Using VASP 6.6.1 with AM05, several runs were made to find the biaxial strain in the (10-10) plane at which Ti (hcp) has an in-plane stress of −4.4 GPa, allowing a difference of 0.4 GPa. Calculations can only be carried out at the following settings: -2.4, -1.2, +1.2 and +2.4 %.

A first run is made at −1.2 %, and it gives −2.3 GPa. The current result is too high. From physics it is known that more stretching needs more tensile stress. Following this, the next run used −2.4 % and gave −4.3 GPa. This is within the tolerance of the target, so the search ends here.